The question was which of these 12 crystals of space group Cm has a formation energy of -1.1037 eV/atom, give or take 0.0700 eV/atom. I ran the candidates one by one with PBEsol in VASP 6.6.1. Here is the mean nearest-neighbour distance of each candidate from earlier calculations.

| candidate | mean nearest-neighbour distance (Å) |
|---|---|
| Zr2VWN4 | 2.15 |
| NiPd2Sb4 | 2.65 |
| Y2GaIn3N6 | 2.10 |
| Na4VInO6 | 1.98 |
| In2SiSnO7 | 1.83 |
| Al2B3P4N | 1.86 |
| NbV2RuO8 | 1.84 |
| Mg3ZnSe4 | 2.51 |
| AlGa5N6 | 1.93 |
| GeSn4Pb7 | 2.85 |
| Mg2TeSe | 2.63 |
| Ge3TeSeS | 2.61 |

I chose by mean nearest-neighbour distance. In earlier results for crystals of space group Cm, crystals with a larger mean nearest-neighbour distance mostly have a higher formation energy. The first run was for Ge3TeSeS. It gave a formation energy of -0.1881 eV/atom. The value was too high, so the next candidate needed a smaller mean nearest-neighbour distance. Zr2VWN4 has 2.15 Å. Its result was -1.1554 eV/atom. This one fits, so I stopped here.